Which of 12 crystals of two elements has a maximum zone-centre phonon frequency without LO shift of 163.7 cm⁻¹, within 30.0 cm⁻¹? To find out, I calculated the maximum zone-centre phonon frequency without LO shift with SevenNet-0+D3(BJ) in SevenNet for one candidate after another. The table below gives the known mean atomic mass of every candidate.

| candidate | structure | mean atomic mass (u) |
|---|---|---|
| GaP | wurtzite | 50 |
| CO2 | Pbcn | 15 |
| NaCl | rock salt | 29 |
| InTe | P-6m2 | 121 |
| Sb2Te3 | R-3m | 125 |
| GaSe | R3m | 74 |
| ZrO2 | I4_1/amd | 41 |
| InSe | P-6m2 | 97 |
| Rh2O3 | R-3c | 51 |
| BN | zinc blende | 12 |
| ZrSe2 | CdI2 type | 83 |
| Ca2Si | Pnma | 36 |

The choice of candidates follows earlier results for crystals of two elements: there, those whose mean atomic mass is higher mostly have a maximum zone-centre phonon frequency without LO shift that is lower.

1. The search began with GaSe, which gave a maximum zone-centre phonon frequency without LO shift of 285.1 cm⁻¹.
2. The value lies above the target, so I went on to ZrSe2, whose mean atomic mass is higher (83 u). It gave 245.6 cm⁻¹.
3. A linear estimate from the last two results points to a mean atomic mass of about 102 u. Among those left, InSe with 97 u comes closest, and its result was 235.2 cm⁻¹.
4. Too high. I picked InTe next, with a higher mean atomic mass of 121 u, and obtained 206.2 cm⁻¹.
5. To bring the value down, I turned to a crystal with a higher mean atomic mass. That was Sb2Te3, at 125 u, which gave 168.1 cm⁻¹.

That matches the target of 163.7 cm⁻¹ within the tolerance, which makes this crystal the one sought. The search took five runs.